Calculations with PET-MAD-S 1.6 in UPET are used to answer one question: at which biaxial strain in the (0001) plane does Cr3C2N (P-62m) reach a mean nearest-neighbour distance of 2.0260 Å, within 0.0010 Å? Only a fixed set of settings can be run: -1.6, -0.8, 0, +0.8 and +1.6 %.

The search begins at 0 %, and this run gives 2.0192 Å. Here the result is too low. Since stretching a crystal usually moves its atoms apart, we can tell where to look rather than guess. The next run uses +0.8 %, and it yields 2.0259 Å. That value is near enough to the target, so we stop after two runs.